# Screening crystals of three elements by minimum direct gap

Calculations in GPAW with MS2 give the minimum direct gap of one candidate at a time. The search covers 15 crystals of three elements. The target is 2.762 eV, within 0.100 eV. The geometry was not relaxed here. That step used PBEsol beforehand. For every candidate, the mean atomic mass is known in advance:

| candidate | structure | mean atomic mass (u) |
|---|---|---|
| NbCu3Te4 | P-43m | 99.2 |
| YAlN2 | P3m1 | 36.0 |
| ScAlN2 | R-3m | 25.0 |
| SnPbO3 | P4mm | 74.8 |
| WMoO6 | P4mm | 47.0 |
| Al3SbP2 | P3m1 | 44.1 |
| MgZn3O4 | Pm-3m | 35.6 |
| TiGeO4 | I4_1/a | 30.7 |
| ZnCd2Te3 | I-4m2 | 112.2 |
| LaTaO4 | I-4m2 | 64.0 |
| TiNiGe | half-Heusler | 59.7 |
| ZrTiO4 | C2/m | 33.8 |
| In3AsP2 | P3m1 | 80.2 |
| TaCu3S4 | P-43m | 62.5 |
| Zn4Te3S | Cm | 84.5 |

The choice is guided by earlier results. In crystals of three elements, a higher mean atomic mass mostly comes with a smaller minimum direct gap.

1. For Zn4Te3S, the first candidate, the calculation gives 0.917 eV.
2. Too low. We move to a lower mean atomic mass and pick YAlN2 (36.0 u). The result is 2.648 eV.
3. Draw a straight line through the last two results. It reaches the target near a mean atomic mass of 32.8 u. The closest remaining candidate is ZrTiO4 (33.8 u), which gives 3.804 eV.
4. Too high. We move to a higher mean atomic mass and pick MgZn3O4 (35.6 u). The result is 2.715 eV.

It meets the tolerance. This crystal is the answer, found after four runs.